### PdPt3Si4 (Pm): adjusting the biaxial strain in the (010) plane to match a given mean nearest-neighbour distance

The task: find the biaxial strain in the (010) plane at which PdPt3Si4 (Pm) has a mean nearest-neighbour distance of 2.4244 Å, give or take 0.0008 Å. Each trial is an LDA calculation run in VASP 6.6.1. The available settings are limited to 0, +0.75, +1.5 and +2.25 %.

The first run, at 0 %, gives 2.4132 Å. So far the result is too low. Here it helps that stretching a crystal usually moves its atoms apart. Following that, we move to +0.75 %, which gives 2.4186 Å. Using a linear estimate through the last two points gives about +1.56 %. The nearest setting is +1.5 %, and there the value is 2.4243 Å. We are within the tolerance now, and the search stops.

For reference, here are all the runs from this exercise, in the order they were carried out.

| strain (%) | mean nearest-neighbour distance (Å) |
|---|---|
| 0 | 2.4132 |
| 0.75 | 2.4186 |
| 1.5 | 2.4243 |